### Biaxial strain in the (100) plane needed for a given volume per atom in TaNb2Ru3 (P4/mmm)

The question here is at which biaxial strain in the (100) plane the volume per atom of TaNb2Ru3 (P4/mmm) reaches 15.83 Å³, within 0.02 Å³. It is answered with PBE calculations in VASP. For this question the available runs cover -3.6, -2.4, -1.2 and 0 % only.

The opening run is made at -2.4 % and comes out at 15.71 Å³. The value so far is too low, and since stretching a crystal usually gives it more volume, the next setting to try is 0 %, which gives 16.01 Å³. Taking a straight line through the previous two runs, the target falls at about -1.4 %, and the closest setting that can be used, -1.2 %, produces 15.84 Å³. This meets the target of 15.83 Å³ within the tolerance, and the search is complete.